Using VASP 6.6.1 and PBE, the net spin moment per atom is calculated for candidates from a set of 13 crystals of space group Amm2 that contain boron, one at a time, until a value within 0.03 μB of 0.31 μB is found. Values of mean nearest-neighbour distance for all candidates are available from earlier calculations and are given in the table.

| candidate | mean nearest-neighbour distance (Å) |
|---|---|
| FeCoB | 2.0928 |
| MnCoB2 | 1.9715 |
| FeNiB | 2.1268 |
| FePdB2 | 1.9931 |
| FeCoB2 | 1.9675 |
| MnFeB2 | 1.9790 |
| Fe3Co5B4 | 2.0997 |
| FePtB2 | 2.0268 |
| MnFe3Ni2B6 | 1.9694 |
| Fe3CoNi2B6 | 1.9625 |
| FeNiB2 | 1.9631 |
| Fe3Ni2IrB6 | 1.9770 |
| Fe5CoB6 | 1.9685 |

In earlier results for crystals of space group Amm2 that contain boron, crystals with a larger mean nearest-neighbour distance mostly also had a larger net spin moment per atom, and this is used to direct the search. The first candidate is MnCoB2. Its net spin moment per atom is 0.44 μB. The value is too high. Fe3CoNi2B6, with its smaller mean nearest-neighbour distance of 1.9625 Å, is calculated next and yields 0.21 μB. Below target. Selecting a larger mean nearest-neighbour distance: MnFe3Ni2B6, mean nearest-neighbour distance 1.9694 Å, result 0.52 μB. Above target. Selecting a smaller mean nearest-neighbour distance: FeNiB2, mean nearest-neighbour distance 1.9631 Å, result 0.29 μB. This is the crystal that was looked for. No further candidates are examined.